For W2MoSi6 (C222), we searched for the biaxial strain in the (001) plane that brings the minimum optical phonon frequency to 122 cm⁻¹, allowing a deviation of 1 cm⁻¹, using MACE-MPA-0 as implemented in MACE. Runs are available at -0.75, 0, +0.75 and +1.5 % and at no other settings.

Beginning at 0 %, we find 127 cm⁻¹.

This is too high, and a single run does not tell us which way to go, so we made a second run at +0.75 %. It gives 122 cm⁻¹. This is within the tolerance of the target value, so the search ends here after two runs.